We look among 9 crystals of four elements for one whose band gap is 1.397 eV, to within 0.100 eV. Each candidate is calculated separately with PBE in Quantum ESPRESSO 7.5.

Known beforehand, the mean atomic mass of the candidates:

| candidate | mean atomic mass (u) |
|---|---|
| Al3GaInN5 (R3m) | 33.6 |
| BaTi2PbO6 (Fm-3m) | 53.6 |
| Ru2Pb2N3F3 (Fmm2) | 71.6 |
| Zr3Hf3TiN7 (I4mm) | 68.2 |
| Zr2TiSiO8 (I-4) | 32.2 |
| MgCd2SeS2 (P3m1) | 65.4 |
| NbRuPb2O6 (P4/mcc) | 70.4 |
| Mg2HfTiO6 (Fm-3m) | 37.1 |
| Ca2TiSiO6 (Fm-3m) | 25.2 |

For crystals of four elements, earlier results point one way: a higher mean atomic mass mostly comes with a smaller band gap. The choice of candidate follows this.

First candidate: Zr2TiSiO8. Its band gap comes out at 3.085 eV.

Above target. Next is BaTi2PbO6, with a higher mean atomic mass of 53.6 u. Result: 1.863 eV.

A straight line through the last two results puts the target at a mean atomic mass of about 61.8 u. Of the candidates left, MgCd2SeS2 comes nearest, at 65.4 u, and gives 1.379 eV.

That fits, so the search stops with this crystal after three runs.